Target: a mean nearest-neighbour distance of 2.8065 Å, within 0.0200 Å, among 14 crystals that contain palladium. Each candidate is calculated in turn using r2SCAN in VASP. The table gives the known mean atomic mass for every candidate.

| candidate | mean atomic mass (u) |
|---|---|
| Ni2PdSi6 (I4/mmm) | 43.6 |
| InAuPd6 (P4/mmm) | 118.8 |
| Mg2InPd (F-43m) | 67.5 |
| PdTe (NiAs type) | 117.0 |
| Ti2TaPd3SiGe2 (Pm) | 85.5 |
| PdTe (wurtzite) | 117.0 |
| Co2Ni2PdSi10 (Imm2) | 41.5 |
| CaPdH3 (cubic perovskite) | 29.9 |
| In3Pd8Sn (P-6m2) | 109.5 |
| HfPdGe2 (I4/mcm) | 107.5 |
| Co6Pd2Si7Ge (Pm) | 52.2 |
| Sr2Pd4BiAs2P (P4mm) | 99.1 |
| GaPd (CsCl type) | 88.1 |
| YbPd2Pb2 (I4/mmm) | 160.1 |

Earlier results for crystals that contain palladium show that those with a higher mean atomic mass mostly have a larger mean nearest-neighbour distance, which guides the choice. The first candidate is Ni2PdSi6, with a mean nearest-neighbour distance of 2.3586 Å. Too low, so the search moves to a higher mean atomic mass and takes HfPdGe2, with 107.5 u. The result is 2.7003 Å. The straight line through the two latest results meets the target at a mean atomic mass near 127.4 u. The next candidate, InAuPd6 (118.8 u), returns 2.8084 Å. The search ends with this crystal, which meets the target after three runs.